# Finding a given Sommerfeld coefficient among crystals of space group P4/mmm

We look for a Sommerfeld coefficient of 1.4 mJ/(K²·mol of atoms), within 0.1 mJ/(K²·mol of atoms), among 14 crystals of space group P4/mmm. Each candidate gets its own PBEsol+DMFT calculation in w2dynamics. All structures come from an earlier relaxation with r2SCAN. The DMFT results are for the paramagnetic state at 600 K.

For each candidate, the quasiparticle mass enhancement is known from earlier calculations. The table shows these values.

```
candidate,mass enhancement
InNiCu2,1.2
CoCuSn4,1.2
NbAl5Rh4,1.1
NiPdSi4,1.0
Ca2TaFeO6,1.0
NiPtSi4,1.0
Ni6PtSn,1.9
Pt3Ru,1.1
FeSi2,1.3
Al3Ni2Ag,1.1
TiAl,1.3
GaNi5P,1.3
AlCo5Si4,1.5
Ti2InW,1.1
```

The choice is guided by earlier results. For crystals of space group P4/mmm, a larger quasiparticle mass enhancement mostly means a larger Sommerfeld coefficient. We start with NbAl5Rh4, which gives 0.7 mJ/(K²·mol of atoms). The value falls short. A larger quasiparticle mass enhancement should help, so InNiCu2 (1.2) is next. It gives 1.4 mJ/(K²·mol of atoms). This crystal meets the target. No further candidates are needed.